### Searching crystals of space group I4/mmm for a target degree of spin polarisation near the Fermi level

The aim is to find, among 9 crystals of space group I4/mmm, one whose degree of spin polarisation near the Fermi level comes to 18 %, within 3 %. I ran PBEsol in GPAW for one candidate at a time. The geometries were relaxed with PBE in a separate step before I ran these calculations. I already had the mean atomic mass of each candidate. The list follows.

\begin{tabular}{lr}
\hline
candidate & mean atomic mass (u) \\
\hline
LaCo2As2 & 81.3 \\
CsMn2P2 & 60.9 \\
LuFe2B2 & 61.7 \\
BaCr2As2 & 78.2 \\
MgFe2B2 & 31.5 \\
Sr2RhO4 & 48.9 \\
Co2Au & 104.9 \\
Sr2CrO4 & 41.6 \\
Mn2Au & 102.3 \\
\hline
\end{tabular}

Among crystals of space group I4/mmm, the earlier calculations mostly pair a higher mean atomic mass with a lower degree of spin polarisation near the Fermi level. I applied this rule only to crystals of space group I4/mmm when choosing the next candidate.

The search began with Sr2RhO4, which gave a degree of spin polarisation near the Fermi level of 37 %.

The value lies above the target, so I went on to LuFe2B2, whose mean atomic mass is higher (61.7 u). It gave 17 %.

That matches the target of 18 % within the tolerance, which makes this crystal the one sought. The search took two runs.